Of 8 crystals of three elements, one with an effective electron mass of 0.50 mₑ, within 0.01 mₑ, is sought. Each candidate is calculated in turn with MS2 in GPAW 26.7.0. For each candidate, the band gap is already available from earlier calculations:

| candidate | structure | band gap (eV) |
|---|---|---|
| In2CdS4 | spinel | 1.730 |
| GaBN2 | R3m | 2.933 |
| Na4HI3 | Pm-3m | 3.594 |
| Ga2CS | R3m | 1.087 |
| PbZrO3 | cubic perovskite | 2.404 |
| Na4H3I | Pm-3m | 3.434 |
| BaLiBi | P-6m2 | 0.499 |
| AlBAs2 | P-4m2 | 1.050 |

Trend for crystals of three elements from earlier results: larger band gap, mostly larger effective electron mass. The candidates are chosen accordingly.

1. First, BaLiBi. Result: 0.09 mₑ.
2. Since the last result is too low, the next candidate has a larger band gap: Na4H3I, at 3.434 eV, giving 0.52 mₑ.
3. Since the last result is too high, the next candidate has a smaller band gap: GaBN2, at 2.933 eV, giving 0.44 mₑ.

The search stops here with no crystal found for the target of 0.50 mₑ. By the rule of the search and the results so far, the band gap must lie between 2.933 eV and 3.434 eV, but every untried candidate lies outside this range. The closest result was that of Na4H3I, 0.52 mₑ. Total: three runs.